# A target density of states near the Fermi level among crystals of four elements

This search runs through 8 crystals of four elements one by one. It stops at a density of states near the Fermi level of 0.484 states/eV per atom, within 0.010 states/eV per atom. All calculations use PBEsol+U in VASP.

The mean nearest-neighbour distance of every candidate is known from earlier calculations. It is listed below.

```
candidate           mean nearest-neighbour distance (Å)
La2AlRuO6 (Fm-3m)                                2.0412
AlIrBi2O6 (P4/mmm)                               2.0634
TiAlBi2O6 (P4/mmm)                               2.0688
Sr2ScVO6 (P4/mmm)                                2.0782
Ba2FePbO6 (Fm-3m)                                2.1513
CaLa2CrO6 (R-3)                                  2.0488
CaY2CrO6 (R-3)                                   2.0284
AlRuBi2O6 (P4/mmm)                               2.0500
```

The choice is guided by earlier results for crystals of four elements. There, a larger mean nearest-neighbour distance usually means a lower density of states near the Fermi level. The opening candidate, TiAlBi2O6, yields 0.273 states/eV per atom. The value lies below the target. A candidate with a smaller mean nearest-neighbour distance is needed. CaY2CrO6, at 2.0284 Å, gives 0.481 states/eV per atom. This is the crystal sought. The search ends after two runs.